We search 8 crystals that contain aluminium for a c-axis thermal expansion coefficient at 300 K of 8.5 ×10⁻⁶/K, within 0.5 ×10⁻⁶/K, calculating one candidate at a time with PBEsol in Quantum ESPRESSO. Previous calculations supply the formation energy for all candidates, which the table shows.

| candidate | formation energy (eV/atom) |
|---|---|
| InAlN2 (P3m1) | -0.656 |
| Al2Cu (I4/mcm) | -0.180 |
| NbAlRu2 (P4/mmm) | -0.565 |
| Al3Rh (P-6m2) | -0.386 |
| AlB2 (P6/mmm) | -0.065 |
| AlAs (wurtzite) | -0.433 |
| AlBSbN (R3m) | -0.231 |
| AlCu (WC type) | -0.133 |

Earlier results on crystals that contain aluminium point to a trend: where the formation energy is higher, the c-axis thermal expansion coefficient at 300 K is mostly larger. This trend guides the choice. First we calculate InAlN2, which gives a c-axis thermal expansion coefficient at 300 K of 2.3 ×10⁻⁶/K. We need a higher value, so we choose AlAs, with a higher formation energy of -0.433 eV/atom. Its result is 3.6 ×10⁻⁶/K. The result falls short, so we pick Al2Cu, whose formation energy is higher at -0.180 eV/atom. We obtain 19.7 ×10⁻⁶/K. A linear estimate from the last two results points to a formation energy of about -0.356 eV/atom. We take Al3Rh, at -0.386 eV/atom the closest remaining candidate, and obtain 8.4 ×10⁻⁶/K. So this is the crystal we want. The search takes four runs in total.